The aim is to find the share of Br replaced by Se at which BeBr2 (Ibam) has a lattice parameter a of 5.47 Å, to within 0.02 Å. Calculations use rev-vdW-DF2 in VASP. Only the settings 0, 5, 12.5 and 25 % can be computed, and the search is restricted to them.

At 25 %, the first result is 5.03 Å.

Run one was made at the edge of the available settings. Its value was too low, which leaves settings on one side only. Setting 5 % comes next and gives 5.36 Å.

Since the last step fell short, we go on to 0 %, which returns 5.46 Å.

With this, the target is met and the search is complete.